This section asks which biaxial strain in the (11-20) plane gives Cu3Pt2 (R-3m) a volume per atom of 13.726 Å³, within 0.020 Å³, and answers it with MEAM calculations in LAMMPS. Calculations can be done at -1, 0, +1 and +2 % and at no other setting.

At 0 %, the first run gives 13.436 Å³.
It is known that stretching a crystal usually gives it more volume. With the current value too low, the search continues at +2 %, which yields 13.723 Å³.
The result lies close enough to 13.726 Å³, so the search stops after two runs.